The question is this. At what biaxial strain in the plane normal to [111] does the shortest interatomic distance of KMgF3 (cubic perovskite) reach 2.013 Å, within 0.001 Å? We answer it with PBE calculations in the unnamed code. Only a fixed set of settings is allowed: -2.5, -2, -1.5, -1, -0.5 and 0 %.

Run one, at 0 %, returns 2.027 Å.

The result so far is too high. Physics gives a guide here: stretching a crystal usually moves its atoms apart. Following it, we choose -1 % and obtain 2.018 Å.

From the last two runs, a linear estimate gives roughly -1.56 %. The closest setting we can use is -1.5 %. There the value is 2.013 Å.

This meets the target of 2.013 Å. We stop here.